Search for a target ionisation energy among films with (100) faces that contain arsenic

Among 15 films with (100) faces that contain arsenic, one with an ionisation energy of 4.792 eV within 0.080 eV is sought. Candidates are calculated one after another using PBEsol in the unnamed plane-wave code. From earlier calculations, the candidates have the following values of mean nearest-neighbour distance.

```
candidate          crystal structure                    film  mean nearest-neighbour distance (Å)
Ga3In2As5(100)                 I-4m2                   4.1 Å                                 2.45
Al5As2P3(100)                   Imm2                   7.9 Å                                 2.36
Ba2CdAs2(100)                 Cmc2_1                   9.1 Å                                 2.85
Ga5SbAs2P2(100)                 Imm2                   4.0 Å                                 2.36
Sr2ZnAsP(100)                 Cmc2_1                   6.3 Å                                 2.62
AlGaAg2As2I2(100)                 C2                  15.3 Å                                 2.50
NaMgAs(100)                   P4/nmm                  10.9 Å                                 2.72
Ga2InAs3(100)                   Imm2                  10.2 Å                                 2.47
Ag3AsS4(100)                  Pmn2_1                   7.7 Å                                 2.28
Ga2AgAsSe2(100)                I-4m2                   4.0 Å                                 2.38
In3AsP2(100)                    Imm2                   4.2 Å                                 2.51
AlGa4As3P2(100)                I-4m2                   5.9 Å                                 2.39
Al2CuAsSe2(100)                I-4m2                   3.9 Å                                 2.38
Ga5Sb3As2(100)                  Imm2                   6.3 Å                                 2.53
PaSbAs(100)                        –  9 Å, As at the surface                                 2.87
```

Earlier results for films with (100) faces that contain arsenic show that those with a larger mean nearest-neighbour distance mostly have a lower ionisation energy. This trend guides the choice of candidates. AlGa4As3P2(100) is taken first and gives 5.195 eV. A result above the target calls for a crystal with a larger mean nearest-neighbour distance. The next candidate, AlGaAg2As2I2(100) (2.50 Å), gives 4.876 eV. Joining the two latest results by a straight line gives a mean nearest-neighbour distance of roughly 2.53 Å for the target. Among those left, Ga5Sb3As2(100) (2.53 Å) is nearest, and its result is 4.785 eV. With its result inside the tolerance, this crystal is the one sought, and no further candidates are examined.